Here we go through 12 crystals with the spinel structure that contain oxygen, calculating the maximum atomic spin moment of one at a time with PBE+U in VASP, until one reaches 2.92 μB within 0.08 μB. The table below lists the volume per atom of each candidate, taken from earlier calculations.

```
candidate  volume per atom (Å³)
MnPt2O4                   13.11
CrPd2O4                   12.18
MnGa2O4                   11.29
Ga2CoO4                   10.82
GaFe2O4                   10.84
Al2CuO4                    9.66
Cr2CuO4                   10.79
In2CoO4                   13.24
Al2CoO4                    9.77
MnSn2O4                   14.94
Ti2CoO4                   11.06
Mn2AgO4                   12.17
```

For crystals with the spinel structure that contain oxygen, earlier results suggest that the volume per atom and the maximum atomic spin moment tend to rise together. That helps in choosing which candidate to try. The first candidate is Al2CoO4, and its maximum atomic spin moment comes out as 2.70 μB. Too low, so we pick a larger volume per atom. For Cr2CuO4, with 10.79 Å³, we get 2.93 μB. This is the crystal we were after, which ends the search after two runs.